**Which of the crystals that contain ruthenium reaches a target density**

Which of 8 crystals that contain ruthenium has a density of 10.23 g/cm³, within 0.20 g/cm³? We calculate the density candidate by candidate with PBE in the unnamed code. We start from the mean atomic mass, which is known for all candidates:

```
candidate        mean atomic mass (u)
SrRuN2 (P4/mmm)                    54
RuB4 (Pm-3m)                       29
IrRu5 (P-6m2)                     116
Ru2S3 (P-6m2)                      60
Ru5B3 (P-6m2)                      67
AlRu (WC type)                     64
RuSi (WC type)                     65
AlRu4 (P-3m1)                      86
```

For crystals that contain ruthenium, earlier results link a higher mean atomic mass with a higher density in most cases. The next choice relies on this.

We begin with SrRuN2 and find 6.05 g/cm³.

Too low. Next comes AlRu4, with a higher mean atomic mass of 86 u. We obtain 10.32 g/cm³.

With its value inside the tolerance around the target of 10.23 g/cm³, this crystal completes the search after two runs.